Candidates from films with (111) faces with a required electron affinity

Which of 13 films with (111) faces has an electron affinity of 1.147 eV, within 0.200 eV? To find out, we calculate the electron affinity of one candidate after another with HSE06 in VASP 6.6.1. Structural relaxation had been done separately, with PBEsol, prior to the calculations reported here.

The table below gives the band gap of the candidates, as obtained in earlier calculations.

```json
[
  {"candidate": "Li2Se(111)", "crystal structure": "antifluorite", "film": "13.7 Å", "band gap (eV)": 4.0},
  {"candidate": "Ge3Br(111)", "crystal structure": "–", "film": "10 Å, H-capped, Br at the surface", "band gap (eV)": 1.0},
  {"candidate": "Si3Br(111)", "crystal structure": "–", "film": "9 Å, H-capped, Br at the surface", "band gap (eV)": 1.6},
  {"candidate": "C(111)", "crystal structure": "diamond", "film": "12.3 Å, H-capped", "band gap (eV)": 3.3},
  {"candidate": "Si(111)", "crystal structure": "diamond", "film": "6.3 Å, H-capped", "band gap (eV)": 2.1},
  {"candidate": "Sr3Cl2F4(111)", "crystal structure": "–", "film": "10 Å, Cl at the surface", "band gap (eV)": 6.9},
  {"candidate": "Cs2TiCl6(111)", "crystal structure": "Fm-3m", "film": "5.9 Å", "band gap (eV)": 3.8},
  {"candidate": "CaF2(111)", "crystal structure": "fluorite", "film": "15.7 Å", "band gap (eV)": 8.6},
  {"candidate": "Ag2O(111)", "crystal structure": "Pn-3m", "film": "5.4 Å", "band gap (eV)": 1.7},
  {"candidate": "Cs2GeCl6(111)", "crystal structure": "Fm-3m", "film": "11.8 Å", "band gap (eV)": 3.7},
  {"candidate": "Ge3Cl(111)", "crystal structure": "–", "film": "10 Å, H-capped, Cl at the surface", "band gap (eV)": 1.0},
  {"candidate": "CeO2(111)", "crystal structure": "fluorite", "film": "12.5 Å", "band gap (eV)": 3.5},
  {"candidate": "Si3F(111)", "crystal structure": "–", "film": "9 Å, H-capped, F at the surface", "band gap (eV)": 1.6}
]
```

In earlier results for films with (111) faces, crystals with a larger band gap were mostly found to have a smaller electron affinity. This is taken into account when selecting the next candidate. A first calculation, for Ge3Cl(111), yields 5.321 eV. The result lies above the target. We therefore move to a larger band gap and calculate CaF2(111) (8.6 eV), which yields 1.075 eV. This crystal therefore meets the requirement, which completes the search.